Among 11 crystals that contain ruthenium, we look for a degree of spin polarisation near the Fermi level of 101.0 %, allowing 3.0 %. Candidates are calculated one after another with SCAN in VASP. We used structures previously relaxed at the PBEsol level. For all candidates, the mean atomic mass is known in advance:

```
candidate           mean atomic mass (u)
LiRu3Si2 (P6/mmm)                  61.05
SrCaRu2O6 (Amm2)                   42.58
K2AgRuF6 (Fm-3m)                   40.11
HgRu4Pb (P-6m2)                   135.34
Fe2NiRu (P4/mmm)                   67.86
CoNiRu2 (P-6m2)                    79.94
La2AlRuO6 (Fm-3m)                  50.19
CrRuAs2 (Pmc2_1)                   75.73
Fe2CoRu (P4/mmm)                   67.92
La2AlRuO6 (P4/mmm)                 50.19
Zr2VRu3Si3 (Amm2)                  68.98
```

Earlier results for crystals that contain ruthenium show that those with a higher mean atomic mass mostly have a lower degree of spin polarisation near the Fermi level, which guides our choice among them. Starting with Fe2NiRu, we obtain a degree of spin polarisation near the Fermi level of 12.2 %. The value is too low, and K2AgRuF6, having a lower mean atomic mass of 40.11 u, is therefore examined. It gives 100.0 %. That matches the target of 101.0 %, so this is the crystal sought.